Which of 10 crystals of space group P-6m2 has a band gap of 2.31 eV, to within 0.09 eV? We calculate the band gap for one candidate at a time, using HSEsol in VASP 6.6.1. These calculations start from crystal structures that had been relaxed with another method, namely PBE. The following table gives the mean atomic mass of each candidate. These values are already known.

| candidate | mean atomic mass (u) |
|---|---|
| ScAlIn2O6 | 40 |
| SiGe | 50 |
| Sc2ZrS2N2 | 39 |
| ScGa3N4 | 39 |
| Fe2PI | 67 |
| Ni2TeSe | 81 |
| Co2PI | 69 |
| Sc3GaN4 | 33 |
| Zn2TeSe | 84 |
| ScAlBi2O6 | 59 |

Among crystals of space group P-6m2, a higher mean atomic mass has mostly gone with a smaller band gap in earlier results, and this helps us decide what to try next.

First, Co2PI: the calculation gives 0.00 eV. That falls short of the target, so we choose a candidate with a lower mean atomic mass, namely Sc3GaN4 at 33 u. The calculation gives 2.25 eV. That is close enough to the target of 2.31 eV, so the search ends with this crystal.